**Cr2SI2O (Pmm2): finding the pressure that gives a chosen density**

At which pressure does the density of Cr2SI2O (Pmm2) come to 4.896 g/cm³, within 0.020 g/cm³? I answered this with rev-vdW-DF2 calculations in VASP 6.6.1. The available settings are 0, 1, 2 and 3 GPa. No runs are possible between or beyond these values.

At 1 GPa, the first run gave 5.053 g/cm³. The current value is too high. Pressure raises the density, so I chose 0 GPa as the next setting. It gave 4.894 g/cm³. Since this lies within the tolerance, no further runs were needed. The search took two runs in total.